This section determines the biaxial strain in the (0001) plane at which the mean nearest-neighbour distance of ZrSiC2 (P6_3mc) equals 1.9774 Å to within 0.0005 Å, using PET-OMAD-S calculations in UPET. Within the present scheme, calculations are possible exclusively at -0.75, 0, +0.75 and +1.5 %.

Starting at 0 %, the calculation returns 1.9741 Å. The current value is too low. It is known that stretching a crystal usually moves its atoms apart. The search therefore moves to +1.5 %, which yields 1.9812 Å. A straight line through the last two runs reaches the target at about +0.70 %. The nearest available setting, +0.75 %, gives 1.9776 Å. The target, 1.9774 Å, is thus reached within the tolerance after three runs.